We sought the biaxial strain in the (0001) plane at which the mean nearest-neighbour distance of SiC (P6_3mc) reaches 1.9038 Å, within 0.0004 Å, using MACE-MPA-0 calculations in MACE. Only the settings -0.8, 0, +0.8 and +1.6 % can be computed.

The first run, at 0 %, gave 1.8995 Å. So far the result is too low. It is known that stretching a crystal usually moves its atoms apart. The search therefore moves to +1.6 %. There the value is 1.9039 Å. This meets the tolerance. In total, the search required two runs. From interpolation between the runs, exactly 1.9038 Å corresponds to about +1.564 %.